### Effect of share of In replaced by Al on the lattice parameter c of InP (wurtzite)

The question is which share of In replaced by Al brings the lattice parameter c of InP (wurtzite) to 6.68 Å, within 0.03 Å. It is answered with GFN1-xTB in tblite. The data set covers 0, 50, 83.3 and 100 % and no other settings.

The first run, at 83.3 %, gives 6.54 Å. This is below the target, and the direction is not yet known. The next run is at 0 % and gives 6.97 Å. By a straight line through the last two points, the target lies at about 56 %. Nearest setting: 50 %. Result: 6.70 Å. This matches the target of 6.68 Å within the tolerance. The search stops after three runs.